The lattice parameter a of In3Te2S (I4/mmm) was to be brought to 4.17 Å, within 0.01 Å, by choosing the pressure. Each run used PBEsol in the unnamed code. Runs were possible only at 0, 1.5, 3 and 6 GPa.

The first run, at 0 GPa, gave 4.24 Å.

It is known that pressure usually shortens the lattice parameters. Because the current value was too high, 3 GPa was chosen next. It gave 4.17 Å.

The tolerance was met at this point, and the search for 4.17 Å was complete.